## Identification of a crystal with a specified work function among sheets that contain tantalum

Calculations with rev-vdW-DF2 in VASP 6.6.1 were run one candidate at a time to find which of 14 sheets that contain tantalum gives a work function of 5.284 eV within 0.050 eV.

Earlier calculations had given the following values of mean nearest-neighbour distance for the candidates.

| candidate | form | mean nearest-neighbour distance (Å) |
|---|---|---|
| TaWMo2S8 | single layer | 2.41 |
| TaMoS4 | 2 layers | 2.43 |
| TaMoO4 | single layer | 2.05 |
| TaSnSeS3 | 2 layers | 2.49 |
| TaSnSe4 | single layer | 2.63 |
| TaS2 | turned 180°, S over S | 2.47 |
| TaCrSe4 | 2 layers | 2.52 |
| TaMoTe4 | single layer | 2.75 |
| TaTe2 | single layer | 2.75 |
| Ta2Te | 2 layers | 2.88 |
| TaSe2 | single layer | 2.60 |
| TaWS4 | single layer | 2.43 |
| Ta2PdS6 | single layer | 2.41 |
| TaCrTe4 | 2 layers | 2.71 |

Previous results for sheets that contain tantalum had shown that a larger mean nearest-neighbour distance was mostly accompanied by a smaller work function, and the next pick was based on this. A first calculation for TaTe2 returned 5.003 eV. To bring the value up, a smaller mean nearest-neighbour distance was needed. TaCrTe4, at 2.71 Å, was calculated and returned 4.899 eV. For TaCrTe4, the value went the wrong way despite the mean nearest-neighbour distance. Other factors evidently played a part, and the search went on. With the result too low, the search moved to a smaller mean nearest-neighbour distance: TaSe2 (2.60 Å), which gave 4.868 eV. The result for TaSe2 moved away from the target, contrary to the rule of thumb, so the mean nearest-neighbour distance was not all that counted. The search continued. Since the value fell short of the target, TaSnSeS3 was chosen for its smaller mean nearest-neighbour distance of 2.49 Å. The result was 5.589 eV. The last two results, joined by a straight line, indicated a mean nearest-neighbour distance of roughly 2.54 Å. The next candidate was TaCrSe4 (2.52 Å), giving 5.310 eV. This crystal matched the requirement, and the search ended after five runs.